# Finding the pressure that gives Mg2SiSnN4 (C2) a chosen change in volume per atom

For Mg2SiSnN4 (C2), we search for the pressure that brings the change in volume per atom to −7.0 %, accepting any result within 0.3 %. All runs use PBE in VASP. Runs are available at 4, 8, 12 and 16 GPa and at no other settings.

The search opens with a run at 16 GPa, which gives −8.8 %. With the starting setting at the edge of what is available and its result below the target, the search can only proceed in one direction. It moves to 8 GPa, where the calculation returns −4.9 %. At 12 GPa, the available setting closest to the linear estimate of 12.3 GPa from the last two runs, the result is −6.9 %. That is within the tolerance, and the search stops here, after three runs in total.